Biaxial strain in the (001) plane as a control on the in-plane stress of SnSe (rock salt)

This section traces a search for the biaxial strain in the (001) plane at which the in-plane stress of SnSe (rock salt) equals 2.813 GPa, within 0.300 GPa, based on PBEsol calculations performed in ABINIT. Calculations are available only at the following settings: -2, -1, +1 and +2 %.

At −1 %, the initial run returns −1.646 GPa. The current value is too low, and the physics offers a clear guide here: more stretching needs more tensile stress. Following this, the search turns to +1 %, where the value is 1.438 GPa. Fitting a straight line to the last two results gives an estimate of about +1.9 %. The nearest available choice is +2 %, where the calculation returns 2.713 GPa. The value falls within the tolerance, and the search stops here, having used three runs.